Here we search 11 crystals that contain aluminium for a minimum direct gap of 3.3 eV, allowing 0.1 eV either way. Every calculation is a PBE+D3(BJ) run in CP2K, made for one candidate before moving on. It should be borne in mind that the atomic positions and cell shapes come from a prior relaxation with PBE. The table lists the candidates together with their mean atomic masses, which are already known.

\begin{tabular}{lr}
\hline
candidate & mean atomic mass (u) \\
\hline
AlGa2P3 (P3m1) & 43 \\
Al5Sb2P3 (R3m) & 47 \\
Al2CdGeO6 (R3) & 33 \\
AlInO3 (R-3c) & 38 \\
AlGaSbP (Cm) & 62 \\
Al2Ga3As3P2 (R3m) & 55 \\
Al2Ga2C3 (R-3m) & 33 \\
Al3SbAsP (Imm2) & 51 \\
AlCuS2 (I-42d) & 39 \\
AlH3 (Cmcm) & 8 \\
GaAlAs2 (R3m) & 62 \\
\hline
\end{tabular}

For crystals that contain aluminium, earlier results indicate that the minimum direct gap is mostly smaller where the mean atomic mass is higher. We let this steer the search.

The first candidate is Al2Ga2C3, whose minimum direct gap comes out at 1.9 eV.

To bring the value up, we move to AlH3, whose mean atomic mass of 8 u is lower. Its result is 3.3 eV.

This crystal is therefore the one we wanted, found after two runs.